Search over strain along [010] under uniaxial stress for the density of W6Mo (Fmmm)

W6Mo (Fmmm): the strain along [010] under uniaxial stress that gives a density of 17.535 g/cm³ within 0.008 g/cm³ is sought. Each run uses PET-OMat-S in UPET. The grid of settings is fixed at -0.75, 0, +0.75 and +1.5 %, so every run has to use one of these.

Starting at 0 %: 17.648 g/cm³. As stretching a crystal usually lowers its density, a value that is too high calls for a step toward +1.5 %. That run gives 17.538 g/cm³. That meets the target of 17.535 g/cm³ within tolerance. Search closed after two runs.